Which of these 11 crystals that contain nickel has a density of 6.5 g/cm³, within 0.3 g/cm³? We calculate the density one candidate at a time with SevenNet-l3i5 in SevenNet.

Listed below is the known mean atomic mass for each of the candidates.

| candidate | structure | mean atomic mass (u) |
|---|---|---|
| NiPd3Si8 | Cmmm | 50.2 |
| Co2Ni2RuSi10 | R-3m | 41.1 |
| Fe3Ni5B4 | Pm | 42.0 |
| Fe3Co2Ni | P-3m1 | 57.3 |
| HfNiIrSi2 | Cccm | 97.1 |
| NiCN2 | Cmcm | 24.7 |
| FeNiPdPt | Pmmm | 104.0 |
| NiPd2Si6 | Immm | 48.9 |
| Mn3Co2Ni | P4/mmm | 56.9 |
| Ni3PtSi2Ge2 | Pm | 71.6 |
| TaNi3 | I4/mmm | 89.3 |

The choice follows a trend seen for crystals that contain nickel. Earlier results show that a higher mean atomic mass mostly comes with a higher density.

We start with NiPd3Si8: 5.4 g/cm³.

Since that is too low, we choose Fe3Co2Ni, with a higher mean atomic mass of 57.3 u, and obtain 8.7 g/cm³.

Too high. We move to a lower mean atomic mass and take Mn3Co2Ni, with 56.9 u, which gives 7.8 g/cm³.

After three runs, the picture is this: the rule points to a mean atomic mass somewhere from 50.2 u to 56.9 u, and we have no untried candidate inside that range. The nearest result came from NiPd3Si8, with 5.4 g/cm³.